## Search of crystals that contain magnesium for a crystal of given Young's modulus

Which of 14 crystals that contain magnesium has a Young's modulus of 150.14 GPa, within 5.00 GPa? I calculate the Young's modulus one candidate at a time with PET-OMAD-S+D3(BJ) in UPET.

Earlier calculations supply the following volumes per atom for the candidates.

| candidate | structure | volume per atom (Å³) |
|---|---|---|
| Mg4Te3Se | Pmm2 | 30.2 |
| MgSnN2 | I-42d | 13.7 |
| Mg3Te2S | P3m1 | 28.3 |
| Mg5TeS4 | R3m | 23.7 |
| Mg6P3Br2Cl | R32 | 22.7 |
| Mg2Cd2TeS3 | R3m | 24.9 |
| MgZn2SeS2 | I-4m2 | 20.7 |
| MgSnN2 | R3m | 13.7 |
| Mg2Cd2Te3Se | Fmm2 | 30.8 |
| MgZnSe2 | P6_3mc | 23.4 |
| CaMg2Cl6 | C2/m | 22.6 |
| MgZn2Si3N6 | Cm | 10.4 |
| CaMgPb2P4 | I-4 | 27.2 |
| Mg2AlAgS4 | I-42m | 21.0 |

For crystals that contain magnesium, earlier results show volume per atom and Young's modulus mostly moving in opposite directions: a larger volume per atom usually means a lower Young's modulus. I pick candidates accordingly. The first candidate is MgZnSe2, and its Young's modulus comes out as 49.04 GPa. Since the value falls short, I move to a smaller volume per atom and choose MgSnN2 (I-42d) (13.7 Å³). The result is 153.56 GPa. This crystal fits the requirement. Search complete.